# Tuning the mean nearest-neighbour distance of Ca (fcc) by pressure

The aim was to find the pressure at which the mean nearest-neighbour distance of Ca (fcc) came to 3.819 Å, within 0.010 Å. The runs used r2SCAN+D3(BJ) in GPAW. Only a fixed set of settings was available for the simulations: 0, 1.5, 3 and 6 GPa.

Starting at 3 GPa, the calculation returned 3.743 Å. With the current value too low, the search drew on a basic fact: pressure usually brings the atoms closer together. Following it, the next run was made at 1.5 GPa and gave 3.817 Å. That was close enough to 3.819 Å, and the search ended after two runs.